The candidates are 12 crystals of space group I-4m2. The goal is an elastic constant C33 of 355.60 GPa, within 20.00 GPa. We calculate the elastic constant C33 of one candidate after another, with PBEsol in the unnamed plane-wave code. We already have the mean nearest-neighbour distance of each candidate from earlier calculations. They are listed below.

```
candidate,mean nearest-neighbour distance (Å)
ZrTi2WSi4,2.514
Cd5TeSe2S2,2.603
AlGa2Sb3,2.651
ZrTi2WGe4,2.557
MgZn4S5,2.335
Ga3Sb2P,2.522
Hf2SiGeO8,1.761
Cd3Te2Se,2.731
HfPdRuSi2,2.455
SrZnCuGe2,2.654
ZrTi2WC4,2.174
Zr2HfNbN4,2.239
```

The rule for crystals of space group I-4m2 is simple. A larger mean nearest-neighbour distance mostly comes with a lower elastic constant C33. So mean nearest-neighbour distance guides the search.

We begin with Cd5TeSe2S2 and get 62.10 GPa. That is too low. So a crystal with a smaller mean nearest-neighbour distance is next: Zr2HfNbN4, with 2.239 Å. It gives 634.51 GPa. A linear estimate from the last two results gives a mean nearest-neighbour distance of about 2.416 Å. The closest remaining candidate is HfPdRuSi2 (2.455 Å). Its result is 353.20 GPa. This crystal matches the target. The search ends.